To find the biaxial strain in the (001) plane at which the volume per atom of Sn2Pb6Te5Se3 (Amm2) comes to 33.32 Å³ (within 0.04 Å³), I did a series of PET-OMat-S calculations with UPET 0.3.1. Runs are possible at -0.5, 0, +0.5 and +1 % and at no setting in between.

First I tried 0 % and got 32.86 Å³.

With the current value too low, and given that stretching a crystal usually gives it more volume, the sensible next step was +0.5 %. It produced 33.12 Å³.

A straight line through the last two runs reaches the target at about +0.88 %. The nearest setting available is +1 %, which gave 33.34 Å³.

With that, the target of 33.32 Å³ is met within the tolerance, and the search is done.